At which biaxial strain in the (110) plane does the band gap of In2CdO4 (spinel) come to 0.78 eV, within 0.01 eV? We run PBE calculations in CP2K to find out. At present the workflow accepts just the settings 0, +0.75, +1.5 and +2.25 %.

We start at 0 % and get 0.90 eV.
At the outermost setting the first run gives a value that is too high. The remaining candidates all lie on one side, and the next run, with +0.75 %, gives 0.84 eV.
A straight line through the last two runs reaches the target at about +1.50 %. The nearest available setting is +1.5 %, and it gives 0.77 eV.
This is within the tolerance, so the search ends.